# Tuning the density of CrPd4 (I4/m) by share of Pd replaced by Pt

Question: at which share of Pd replaced by Pt does the density of CrPd4 (I4/m) reach 16.360 g/cm³, within 0.400 g/cm³? Calculations with r2SCAN in the unnamed code are used to answer it. Only the following settings can be checked: 0, 25, 62.5, 75 and 100 %.

At 0 %, the starting point, the result is 10.695 g/cm³.

The first run used the setting at one end of the range, and its value came out too low. Only settings on one side remain, so 62.5 % is next. It gives 15.559 g/cm³.

On a linear estimate the target lies at about 73 %. Running at the nearest available setting, 75 %, yields 16.516 g/cm³.

That is within tolerance of the target, so the search stops here.